We look for the share of Pt replaced by Ni that brings the mean nearest-neighbour distance of PdPtSi (Amm2) to 2.47 Å, with a tolerance of 0.01 Å, using PBE calculations in CP2K. Calculations can only be run at the following settings: 0, 33.3, 66.7 and 100 %.

We start at 66.7 %, which gives 2.41 Å.

The result is below the target. To find which way to go, we make a second run at 0 %, which gives 2.47 Å. This is within the tolerance, so the search stops here.